This page records a search for the biaxial strain in the (001) plane that brings the density of AlCdAgTe3 (Cm) to 5.352 g/cm³ (tolerance 0.006 g/cm³), using HSE06 as implemented in VASP. The available settings are limited to -0.8, 0, +0.8 and +1.6 %.

The first run, at -0.8 %, gives 5.431 g/cm³. So far the value is too high. It is known that stretching a crystal usually lowers its density. The search therefore continues with 0 %, and the result is 5.390 g/cm³. The last two runs, joined by a straight line, point to approximately +0.74 %. At +0.8 %, the closest available setting, the value is 5.351 g/cm³. This value meets the target within the tolerance, and the search is therefore complete.